**How the strain along [100] under uniaxial stress changes the uniaxial stress of In6Se7 (P2_1/m)**

We want the uniaxial stress of In6Se7 (P2_1/m) to equal 0.9 GPa, within 0.1 GPa. The setting we vary is the strain along [100] under uniaxial stress. Each run is a PBE calculation in VASP 6.6.1. Keep in mind that only a few settings are available. They are -2, -1, +1 and +2 %.

The first run is at -2 %. It gives -1.0 GPa. The current value is too low. Here the physics helps, since more stretching needs more tensile stress. The next setting is therefore -1 %. It gives -0.5 GPa.

The last two runs define a straight line. That line hits the target near +1.8 %. We run at +2 %, the nearest setting, and obtain 0.9 GPa. This value lies within the tolerance. The search ends after three runs.